The task is to find which of 12 crystals that contain tantalum has a formation energy of −0.806 eV/atom, within 0.100 eV/atom. The formation energy is calculated with r2SCAN in VASP, one candidate at a time. The table below lists the mean nearest-neighbour distance of each candidate, as known from earlier calculations.

| candidate | structure | mean nearest-neighbour distance (Å) |
|---|---|---|
| ScTaO4 | I4_1md | 1.9833 |
| TaNb5C6 | P-6m2 | 2.2702 |
| TiTa2Nb2Ru5 | P4/mmm | 2.6904 |
| TaAlPb2O6 | P4/mmm | 2.0865 |
| LaTaSn2O6 | R-3 | 2.1018 |
| HfTaN2 | C2 | 2.1806 |
| Ta2GeC | Immm | 2.2551 |
| ZrHfTaSi | Pm | 2.6852 |
| Lu2TaNbO8 | C2 | 1.9533 |
| TaIrO4 | Pmn2_1 | 1.9615 |
| LuTaO4 | Imm2 | 1.9928 |
| LiTa2AgS6 | Cmmm | 2.4858 |

Earlier results for crystals that contain tantalum show that those with a larger mean nearest-neighbour distance mostly have a higher formation energy. This guides the choice of the next candidate.

The first candidate is TaAlPb2O6, whose formation energy comes out as −2.499 eV/atom. The value falls short, so we pick LiTa2AgS6, whose mean nearest-neighbour distance is larger at 2.4858 Å. It yields −0.809 eV/atom. With this, the crystal that matches the target of −0.806 eV/atom has been found.